The biaxial strain in the (001) plane at which MgCuSb (half-Heusler) attains a prescribed minimum optical phonon frequency

Calculations with PBEsol in VASP are used to find the biaxial strain in the (001) plane at which the minimum optical phonon frequency of MgCuSb (half-Heusler) matches 158.2 cm⁻¹, with a tolerance of 0.9 cm⁻¹. Runs were possible at -1.5, 0, +1.5 and +3 % only, and the discussion below is confined to these settings.

The first calculation, at 0 %, gives 165.5 cm⁻¹. The value lies above the target. To establish the direction of the dependence, the calculation is repeated at -1.5 %, where the result is 166.0 cm⁻¹. Since the change went the wrong way, the setting is moved to the opposite side, to +1.5 %. The result there is 157.8 cm⁻¹. As this value is within the tolerance of the target, the search is concluded, having required three runs in total. An interpolation between the runs places the exact value of 158.2 cm⁻¹ at approximately +1.42 %.

All calculations discussed in this section are summarised below in chronological order.

```
strain (%)  min. optical phonon at Γ (cm⁻¹)
0                                     165.5
-1.5                                  166.0
1.5                                   157.8
```